### Finding a match for a specified elastic constant C13 among crystals that contain phosphorus

We searched among 11 crystals that contain phosphorus for one with an elastic constant C13 of 35 GPa, within 2 GPa, calculating the elastic constant C13 with PET-OMAD-S in UPET 0.3.1 for one candidate at a time. Earlier calculations provide the volume per atom for each candidate, and these values are collected in the following table.

| candidate | structure | volume per atom (Å³) |
|---|---|---|
| Ga6SbAs4P | R3 | 23.09 |
| Be2GeSnP4 | I-4 | 18.39 |
| AlIn2As2P | P3m1 | 25.46 |
| Al4SbAsP2 | P-42m | 23.02 |
| AlP | wurtzite | 20.48 |
| GaIn3As2P2 | R3m | 25.46 |
| In8Sb4As3P | P3m1 | 30.96 |
| InBP2 | P3m1 | 17.60 |
| TaNb2P3 | I4/mmm | 16.02 |
| NbP | WC type | 15.53 |
| AlGa3InP5 | R3m | 21.20 |

Earlier results for crystals that contain phosphorus show that those with a larger volume per atom mostly have a lower elastic constant C13, and this trend guided the choice among the candidates.

1. The search started with InBP2, whose elastic constant C13 comes out as 61 GPa.
2. This is above the target, so we turned to a crystal with a larger volume per atom, namely AlGa3InP5 (21.20 Å³), which gives 40 GPa.
3. A straight line through the last two results puts the target at a volume per atom of about 22.06 Å³. Of the candidates left, Al4SbAsP2 comes nearest, with 23.02 Å³. It gives 53 GPa.
4. Against the rule of thumb, Al4SbAsP2 yields a value further from the target, so the volume per atom alone cannot account for the trend. We continued with the candidates still left. As the value lies above the target, the search continued with AlIn2As2P, which has a larger volume per atom of 25.46 Å³ and gives 35 GPa.

Its value matches the target of 35 GPa within the tolerance, so this is the crystal that was sought.